**Crystals of two elements: locating a target longitudinal speed of sound**

Given 15 crystals of two elements, we look for one whose longitudinal speed of sound equals 4.880 km/s within 0.100 km/s, calculating candidates one by one with PBE in VASP 6.6.1. The table lists the mean nearest-neighbour distance of every candidate, taken from earlier calculations.

```
candidate    structure  mean nearest-neighbour distance (Å)
SnO2              Pa-3                                 2.11
HgTe            P3_121                                 2.74
PrMg3            Fm-3m                                 3.21
HfMn         CsCl type                                 2.74
NbCd3       Cu3Au type                                 3.05
GaP        zinc blende                                 2.38
LuH2          fluorite                                 2.17
PtSi         NiAs type                                 2.54
TbN          rock salt                                 2.45
CoPt            P4/mmm                                 2.66
Al3Ag       Cu3Au type                                 2.88
CoSi2         fluorite                                 2.32
YZn          CsCl type                                 3.10
ZnNi            P4/mmm                                 2.53
Be5Pt            F-43m                                 2.23
```

Earlier results for crystals of two elements show that those with a larger mean nearest-neighbour distance mostly have a lower longitudinal speed of sound. This guides the choice of the next candidate. Start with HgTe. The result is 1.546 km/s. This is too low, so a crystal with a smaller mean nearest-neighbour distance is tried next: SnO2, whose mean nearest-neighbour distance is 2.11 Å. It gives 6.668 km/s. Linear estimate from the last two points: a mean nearest-neighbour distance of about 2.33 Å. The closest remaining candidate is CoSi2, at 2.32 Å, which gives 7.330 km/s. The rule of thumb fails for CoSi2: its result is further from the target. The mean nearest-neighbour distance does not account for everything, so the search goes on. With the last value too high, CoPt is taken next, as its mean nearest-neighbour distance (2.66 Å) is larger. The calculation yields 4.825 km/s. The target is met by CoPt, which gives 4.825 km/s. This required four runs.